Calculations with PET-OMat-S in UPET are used to find the biaxial strain in the (100) plane at which the in-plane stress of AlGaIn2N4 (Cm) equals -3.29 GPa to within 0.30 GPa. Only the settings -1, -0.5, +0.5 and +1 % were available for the runs.

First, -0.5 % is tried, giving -1.56 GPa. It is known that more stretching needs more tensile stress. With the present value too high, the next run therefore uses -1 %, which yields -3.17 GPa. Here the tolerance is met, and the search stops after two runs in total.